This memo covers a search through 10 crystals that contain silver for a mean nearest-neighbour distance of 2.4196 Å, with a tolerance of 0.0400 Å. I run r2SCAN calculations in the unnamed plane-wave code on one candidate at a time.

Known values of the mean atomic mass for all candidates:

| candidate | structure | mean atomic mass (u) |
|---|---|---|
| CuAgI2 | P3m1 | 106.3 |
| Mn2AlAgO4 | I-42m | 38.6 |
| Zr4AgAu | P4/mmm | 111.6 |
| Al2GaAg3S6 | P31m | 53.3 |
| Ag2CO3 | P2_1/m | 46.0 |
| AlAgSiTe3Se | P1 | 89.2 |
| NiCu3Ag2Sn2 | R3m | 87.8 |
| ZnAg2SnS4 | Pmn2_1 | 66.0 |
| NiAgAu2 | F-43m | 140.1 |
| GaAgTeSe | P4/mmm | 96.0 |

I picked the candidate using earlier results for crystals that contain silver, where the mean nearest-neighbour distance is mostly larger when the mean atomic mass is higher.

Starting with Zr4AgAu, I obtain a mean nearest-neighbour distance of 3.0035 Å.

The value lies above the target, which points to a lower mean atomic mass. The next candidate is ZnAg2SnS4, with 66.0 u, and it yields 2.3952 Å.

That is within tolerance of the target, so this is the crystal the search was for.